At which biaxial strain in the (001) plane does the density of ZrHf4C2N3 (Imm2) reach 11.96 g/cm³, within 0.05 g/cm³? Calculations with PET-OMat-S in UPET 0.3.1 answer this. The data set covers -3, -1.5, 0, +1.5 and +3 % and no other settings.

Run 1 is at +1.5 %. The result is 11.69 g/cm³.
The value so far is too low. Since stretching a crystal usually lowers its density, the next run uses -1.5 %. It gives 12.18 g/cm³.
By a straight line through the last two points, the target lies at about -0.2 %. Nearest setting: 0 %. Result: 11.94 g/cm³.
This is within the tolerance. The search ends here.